A crystal with the wanted density among crystals that contain gallium

Using CP2K with PBE+D3(BJ), candidates among 8 crystals that contain gallium are calculated one by one until one has a density of 5.82 g/cm³, within 0.06 g/cm³. Known mean atomic masses of the candidates:

```
candidate    structure  mean atomic mass (u)
LaGaAs           I-4m2                  94.5
GaB5P3N3          Amm2                  21.6
GaIn3P4           Amm2                  67.3
AlGaTeSe2          R3m                  76.4
AlGa6Sb4As3        R3m                  82.7
AlGa3P2N2         P3m1                  40.8
GaIn3As4         P-43m                  89.2
Ga2In4As5N          C2                  82.3
```

Among crystals that contain gallium, a higher mean atomic mass mostly goes with a higher density, according to earlier results. The choice follows this.

Run 1 is LaGaAs. Result: 6.72 g/cm³. Since the value is too high, a crystal with a lower mean atomic mass is chosen next. This is GaIn3P4, with 67.3 u, and it gives 4.59 g/cm³. On a linear estimate, the required mean atomic mass is about 83.0 u. The nearest remaining crystal, AlGa6Sb4As3 with 82.7 u, gives 5.17 g/cm³. To bring the value up, GaIn3As4 is chosen (mean atomic mass 89.2 u, higher). Result: 5.41 g/cm³. After four runs, still no crystal found. Target: 5.82 g/cm³. Going by the results and the search rule, the mean atomic mass of the wanted crystal should lie between 89.2 u and 94.5 u. None of the remaining candidates lies there. The nearest result was that of GaIn3As4, 5.41 g/cm³.